# Tuning the band gap of AlN (wurtzite) by pressure

Calculations (r2SCAN, VASP 6.6.1) are used to find at which pressure the band gap of AlN (wurtzite) equals 5.00 eV, to within 0.01 eV. The available settings are limited to 0, 1.5, 3, 4.5 and 6 GPa.

Run 1, at 0 GPa: 4.94 eV. 3 GPa was chosen next, because the first run, made at one end of the range, had given a value that was too low and left settings on only one side. It gave 5.06 eV. A straight line through the last two runs reaches the target at about 1.5 GPa. The nearest available setting, 1.5 GPa, gives 5.00 eV. The value is within the tolerance, and the search was stopped here, after three runs.